## Li2CN2 (I4/mmm): finding the biaxial strain in the (001) plane that gives the wanted mean nearest-neighbour distance

We want the mean nearest-neighbour distance of Li2CN2 (I4/mmm) to be 1.561 Å, give or take 0.001 Å. The setting we change is the biaxial strain in the (001) plane. Each run is an r2SCAN calculation in VASP. Keep the available settings in mind. They are -1, -0.5, 0, +0.5 and +1 %, and nothing in between.

The first try is at 0 %, and it gives 1.563 Å.

With the value too high, we look to what we know: stretching a crystal usually moves its atoms apart. This points to -1 %, which gives 1.559 Å.

A straight line through the last two points meets the target at roughly -0.50 %. So we try -0.5 % next. The result is 1.561 Å.

Good, that is within the tolerance. No more runs are needed.

For reference, the table collects every run described so far. They appear in the order they were made.

```json
[
  {"strain (%)": 0, "mean nearest-neighbour distance (Å)": 1.563},
  {"strain (%)": -1, "mean nearest-neighbour distance (Å)": 1.559},
  {"strain (%)": -0.5, "mean nearest-neighbour distance (Å)": 1.561}
]
```